## Looking among crystals that contain scandium for one with the wanted elastic constant C11

The question here is which of 14 crystals that contain scandium has an elastic constant C11 of 105.2 GPa, within 10.0 GPa. The elastic constant C11 is calculated with PBEsol in VASP 6.6.1, one candidate at a time. For reference, these are the volumes per atom of the candidates, known from earlier calculations:

```
candidate,structure,volume per atom (Å³)
LaScO3,cubic perovskite,13.1
Sc3TlN,Pm-3m,17.3
Sc4CN3,Pm-3m,11.5
YSc2AlN4,I4/mmm,11.4
ScInW2O8,P-3m1,17.8
ScInS2,R-3m,21.6
ScH2F,P4/mmm,15.0
MgScSe2I,I-4m2,28.9
ScInO3,P3m1,11.7
Y2Sc2O,P4/mmm,20.8
ScTlSe2,R-3m,25.0
ScPd3,Cu3Au type,15.3
Y2Sc5InN8,P4/mmm,12.2
ScSbO4,I-4,26.3
```

In earlier results for crystals that contain scandium, the ones with a larger volume per atom were mostly the ones whose elastic constant C11 was lower, and that guided the order of the search.

The first candidate was ScH2F, with an elastic constant C11 of 119.0 GPa. The value is too high, so the next choice was ScPd3, whose volume per atom is larger at 15.3 Å³. It came out at 228.8 GPa. The result for ScPd3 did not follow the rule of thumb and moved away from the target. The volume per atom is clearly not the only thing that matters, so I kept going. Since the result is above the target, I moved to a larger volume per atom and took ScInS2 (21.6 Å³), which gave 99.8 GPa. That matches the target of 105.2 GPa within the tolerance, so this is the crystal I was looking for. It took three runs to find it.